## The band gap of crystals with the zinc-blende structure and the choice of a crystal

Which of 9 crystals with the zinc-blende structure reaches a band gap of 1.23 eV, within 0.07 eV, is settled by calculation. With PBEsol+D3 in GPAW, the candidates are treated one at a time. The structures used here are not relaxed with the present method but had been relaxed earlier with PBEsol. The following table lists the known mean atomic mass of every candidate.

| candidate | mean atomic mass (u) |
|---|---|
| SiC | 20 |
| BAs | 43 |
| BeTe | 68 |
| BP | 21 |
| ZnS | 49 |
| GaN | 42 |
| BeSe | 44 |
| MgSe | 52 |
| AlP | 29 |

Earlier results for crystals with the zinc-blende structure show that those with a higher mean atomic mass mostly have a larger band gap. This guides the choice of the next candidate.

The first candidate is BeSe, whose band gap comes out as 3.70 eV.

The result lies above the target. We therefore turn to a crystal with a lower mean atomic mass, namely SiC (20 u), and obtain 1.27 eV.

Its result lies within the tolerance of the target, so this is the crystal sought, found after two runs.